### Finding the biaxial strain in the (010) plane that gives Ta2O5 (Cmmm) a set density

SIESTA calculations with PBEsol guide the search. The target is a density of 7.63 g/cm³ for Ta2O5 (Cmmm), within 0.01 g/cm³. We vary the biaxial strain in the (010) plane. The runs exist for -1.5, -1, -0.5 and 0 %, and for no other settings.

Run one uses 0 % and yields 7.61 g/cm³. Our current result is too low. Because stretching a crystal usually lowers its density, we choose -1 % next. That run gives 7.72 g/cm³. Between -1 % and 0 % the value crosses the target. At -0.5 %, inside this range, we find 7.66 g/cm³. We find no suitable setting. The target of 7.63 g/cm³ falls between the results for the neighbouring settings -0.5 % and 0 %. Both lie outside the tolerance. Of the two, 0 % comes closest with 7.61 g/cm³. Interpolating in a straight line, we estimate the target at about -0.20 %.